The question: at which biaxial strain in the (001) plane does the maximum zone-centre phonon frequency without LO shift of Si2Ge3Sn (I-4m2) reach 338.26 cm⁻¹, within 1.00 cm⁻¹? Calculations with GFN1-xTB in tblite answer it. Runs are available only at 0, +1, +2 and +3 %.

We begin at 0 %. The result is 340.91 cm⁻¹.

The search starts at the edge of the range of settings. That first value is already too high. So every remaining candidate lies on one side. Next comes +1 %. The result is 334.12 cm⁻¹.

The search ends without a match. Settings 0 % and +1 % sit next to each other. Their results enclose 338.26 cm⁻¹. Neither is close enough. The best run is 0 %, giving 340.91 cm⁻¹. A linear estimate places the target at about +0.4 %.